For Lu2Si2O7 (C2/m), the biaxial strain in the (100) plane is varied until the volume per atom comes to 12.927 Å³ within 0.040 Å³, with each run calculated by PBEsol in the unnamed plane-wave code. The available settings are -3, -1.5, 0, +1.5 and +3 %, and runs at settings in between are not possible.

At 0 %, the first result is 12.503 Å³.

So far the result is too low. It is known that stretching a crystal usually gives it more volume. Following this, the search moves to +3 % and obtains 12.922 Å³. The search is complete after two runs, since the value meets the tolerance.